This page tracks a search through 9 crystals that contain oxygen for a volume per atom of 16.2 Å³ within 0.2 Å³, with each candidate calculated separately in VASP at the PBE+U level.

Each candidate's mean atomic mass is known in advance, as shown in the following table.

```
candidate    structure  mean atomic mass (u)
Ba2EuWO6          C2/m                    71
Sr2GdRuO6       P2_1/c                    53
CaNb2O6          Fm-3m                    36
BaV3FeO10          P-1                    34
SrCa4Fe2O8      I4/mmm                    33
V2MnP2O10         Fdd2                    25
Sr2TiTaO6       P4/mmm                    50
NaCrW2O8          P2/c                    48
SrMnPbO4    P2_12_12_1                    59
```

For crystals that contain oxygen, earlier results suggest that the mean atomic mass and the volume per atom mostly rise together, so those with a higher mean atomic mass tend to have a larger volume per atom. This guides the choice. A first calculation for Sr2GdRuO6 gives a volume per atom of 14.3 Å³. Because the result is too low, we choose Ba2EuWO6 next, whose mean atomic mass of 71 u is higher. Its value is 16.3 Å³. This crystal meets the tolerance, and the search closes after two runs.